Using PBE+D3(BJ) in CP2K 2026.2, we look for the biaxial strain in the (001) plane at which SiGe2SnO8 (Pmmm) reaches a band gap of 1.165 eV, allowing a deviation of 0.040 eV. The atomic positions and cell shapes had already been relaxed with PBE before the present calculations. Runs exist for -1.5, -0.75, 0, +0.75 and +1.5 % and for no other settings, so the question has to be answered on this grid.

At 0 %, the starting point, the result is 1.327 eV.

That is too high, and a single run does not show which way to move, so a second run follows at -1.5 %. It gives 1.689 eV.

From a straight line through the two latest points, the target should lie near +0.67 %. The closest setting available, +0.75 %, yields 1.149 eV.

This agrees with the target within the tolerance, which concludes the search.